The question addressed here is what pressure gives YSe (rock salt) a change in volume per atom of -4.590 %, to within 0.200 %. Each step is a calculation with PET-OMAD-S, carried out in UPET 0.3.1. The available settings are limited to 1, 2, 3 and 4 GPa.

The search begins at 3 GPa, which yields -3.782 %. Too high so far. To establish the direction, a second point is taken at 2 GPa, which yields -2.643 %. On a straight-line estimate the target falls at about 3.7 GPa, so the next run is at the nearest setting, 4 GPa. It gives -4.721 %. The result falls within the tolerance, which completes the search.